Finding the biaxial strain in the (001) plane at which Al3InCd2O8 (Cm) reaches a set volume per atom

This search looks for the biaxial strain in the (001) plane at which the volume per atom of Al3InCd2O8 (Cm) equals 11.725 Å³ within 0.020 Å³. Each run is a PBEsol calculation in VASP. Runs are possible at 0, +1.5, +3 and +4.5 %, and at no settings outside this list.

At 0 %, the first calculation yields 11.425 Å³.

The value so far is too low. Since stretching a crystal usually gives it more volume, I moved to +3 %, which gave 11.736 Å³.

That is within the tolerance, so the search stops here.

Exactly 11.725 Å³ would lie at about +2.89 %, interpolated between the runs.